This search targets a mean nearest-neighbour distance of 2.094 Å (within 0.002 Å) for SrTiO3 (Imma) by varying the biaxial strain in the (001) plane. All runs use PBE in VASP 6.6.1. Only the settings -2.4, -1.6, -0.8 and 0 % could be computed, so the answer has to be chosen from among them.

I begin at 0 %, where I find 2.106 Å. At this point my result was too high. It is known that stretching a crystal usually moves its atoms apart, so the next setting I chose was −1.6 %, and it yielded 2.088 Å.

From a linear estimate based on the last two runs, I expect the target near −1.07 %. I run the closest available setting, −0.8 %, and obtain 2.097 Å. I end this search without a suitable setting. The target of 2.094 Å falls between the results of the neighbouring settings −1.6 % and −0.8 %, and both lie outside the tolerance. The better of them is −0.8 %, giving 2.097 Å. A straight-line estimate between them puts the target near −1.07 %.